Using PBEsol in Quantum ESPRESSO, I searched for the biaxial strain in the (001) plane at which Ba2CuO3 (Immm) has a volume per atom of 17.36 Å³, within 0.06 Å³. As for the grid, it covers 0, +1.2, +2.4 and +3.6 % and nothing in between, since no other settings could be run.

At 0 %, the first calculation comes out at 16.73 Å³. So far the result is too low, and stretching a crystal usually gives it more volume. That points to +2.4 %, and running it gave 17.25 Å³. Since the change was in the right direction but too small, +3.6 % comes next, with 17.53 Å³. The search ends without a match. Results for +2.4 % and +3.6 % bracket 17.36 Å³, yet both miss the tolerance. Of the two, +2.4 % is closer (17.25 Å³). A linear estimate puts the target at about +2.9 %.